At which strain along [001] under uniaxial stress would the maximum zone-centre phonon frequency without LO shift of SnSe (rock salt) come to 50.83 cm⁻¹, within 1.00 cm⁻¹? We answered this with PBEsol runs in GPAW. Only the settings -1.5, -0.75, 0, +0.75 and +1.5 % were accessible to the calculations.

Starting at 0 %, we obtained 39.45 cm⁻¹. The result fell short of the target. To find the direction, a second run followed at -1.5 %, which gave 61.46 cm⁻¹. A linear estimate from the last two runs put the target near -0.78 %, so we ran at -0.75 %, the closest setting available. It gave 51.28 cm⁻¹. This met the target of 50.83 cm⁻¹ within the tolerance after three runs in total.